Which of the 11 crystals that contain oxygen has a density of 9.2 g/cm³, within 0.2 g/cm³? To answer this, candidates were calculated one after another with PBE in Quantum ESPRESSO 7.5.

The candidates and their known mean atomic masses are listed in the table below.

```
candidate	structure	mean atomic mass (u)
Na6CuAgO4	R-3	31
Ba3ZrTi2O9	Amm2	50
Zn5BeO6	P31m	36
AlAsO4	P3_221	28
BaSrVSnO6	P3m1	49
TaAlO4	Pc	45
MgZn2O3	P6_3mc	34
LiTiO2	I4_1/amd	22
HfSnPb2O6	Amm2	81
Cs2Ga2SO3	R-3m	61
BaCu3Ru4O12	Im-3	46
```

Earlier data for crystals that contain oxygen suggest that the mean atomic mass and the density vary together: where the mean atomic mass is higher, the density is mostly higher as well. The choice of candidates followed this pattern.

The search started with LiTiO2, yielding 4.1 g/cm³. The result lies below the target. The next candidate, Cs2Ga2SO3, has a higher mean atomic mass (61 u) and gave 4.4 g/cm³. To raise the value, a candidate with a higher mean atomic mass was selected. HfSnPb2O6, with 81 u, gave 9.3 g/cm³. As the value lies within the tolerance, this is the crystal sought, found after three runs.